Determination of the thickness of a hydrogen-capped film with (110) faces at which SiGe (zinc blende) attains a specified minimum direct gap

This record addresses the following question: at which thickness of a hydrogen-capped film with (110) faces does the minimum direct gap of SiGe (zinc blende) reach 0.807 eV, within 0.030 eV? The answer is determined by calculations with LDA in GPAW. Structural relaxation was carried out separately, with r2SCAN, before the properties were computed. Calculations are available only at the following settings: 4, 9.9, 15.9 and 21.8 Å.

The search begins at 4 Å, where the result is 2.182 eV. The search began at the end of the range of settings. That result exceeded the target, which leaves settings in only one direction. Accordingly, 9.9 Å followed, with a result of 1.083 eV.

The direction was correct, but the target was not yet reached. At 15.9 Å, the result is 0.875 eV. Continuing in the same direction, the calculation at 21.8 Å gives 0.797 eV. This value lies within the tolerance of the target, and the search stops after four runs.